We look for the pressure at which TiNbGe4 (F222) has a lattice parameter c of 8.6374 Å (to within 0.0200 Å), using r2SCAN in GPAW. Runs can be performed at 0, 5, 10 and 20 GPa, but not at any intermediate setting.

Starting at 0 GPa, we obtain 8.8144 Å. The value we have is too high, and pressure usually shortens the lattice parameters. This places the next run at 5 GPa, which returns 8.7494 Å. Drawing a straight line through the latest two points puts the target near 13.6 GPa. At 10 GPa, the closest setting, the result is 8.6894 Å. The last step went the right way but not far enough, so we go on to 20 GPa, which gives 8.5837 Å. We close the search with 10 GPa as the best setting, at 8.6894 Å, though it is outside the tolerance. The target of 8.6374 Å lies between the results for the neighbours 10 GPa and 20 GPa, and a straight line between them meets it at about 14.9 GPa.